Calculations with PBE in VASP 6.6.1 were used to determine the strain along [001] under uniaxial stress at which the volume per atom of Cd5Te2SeS2 (I-4m2) reaches 30.480 Å³, within 0.020 Å³. No settings other than -2.4, -1.2, 0, +1.2 and +2.4 % were considered in the calculations.

The first run, at +2.4 %, gives 30.791 Å³. The next run used 0 %, which gave 30.639 Å³. This setting was chosen on the side indicated by physics, since stretching a crystal usually gives it more volume and the preceding value was too high.

The last two runs, joined by a straight line, place the target at about -2.5 %. At -2.4 %, the nearest setting available, 30.478 Å³ is obtained. The target 30.480 Å³ is thereby reached within the tolerance, and no further runs were made.